### Search over biaxial strain in the (0001) plane for a set density in ZrTiSe2S2 (P3m1)

Calculations with MACE-MPA-0+D3(BJ), run in MACE, are used to find the biaxial strain in the (0001) plane at which ZrTiSe2S2 (P3m1) has a density of 4.63 g/cm³ to within 0.02 g/cm³. Only the following settings can be calculated: -4.5, -3, -1.5 and 0 %.

At −4.5 %, the first result is 4.94 g/cm³. With the result too high and given that stretching a crystal usually lowers its density, the search moves to −1.5 %: 4.73 g/cm³. The straight line through the two most recent runs meets the target at about −0.1 %. At 0 %, the nearest setting, the result is 4.63 g/cm³. That meets the target of 4.63 g/cm³ within the tolerance, and the search stops after three runs.